Using PET-OMat-S in UPET 0.3.1, I searched for the biaxial strain in the (001) plane that brings the strain normal to the plane of ScAlO3 (C2/m) to -1.1 %, within 0.1 %. The settings are limited to -1.5, -0.75, +0.75 and +1.5 %, so any run has to use one of them.

The first run, at +0.75 %, gave -0.5 %. The current value is too high. A crystal that is stretched in a plane usually gets thinner across it, so I chose +1.5 % as the next setting. It gave -1.1 %. Since this lies within the tolerance, no further runs were needed. The search took two runs in total.